**Choice of the biaxial strain in the (001) plane for a prescribed density of Fe2Ni3Pt3 (Pmm2)**

For Fe2Ni3Pt3 (Pmm2), the biaxial strain in the (001) plane required for a density of 13.97 g/cm³ within 0.02 g/cm³ is located by successive PBEsol runs in VASP 6.6.1. Calculations are available only at the following settings: 0, +0.8, +1.6 and +2.4 %.

The first run, at 0 %, gives 14.36 g/cm³. The current value is too high. Since stretching a crystal usually lowers its density, the next run uses +1.6 % and gives 14.11 g/cm³. From a straight line through the last two runs, the target lies at about +2.50 %. The run at +2.4 %, the closest available setting, gives 13.97 g/cm³. This lies within the tolerance, and the search ends.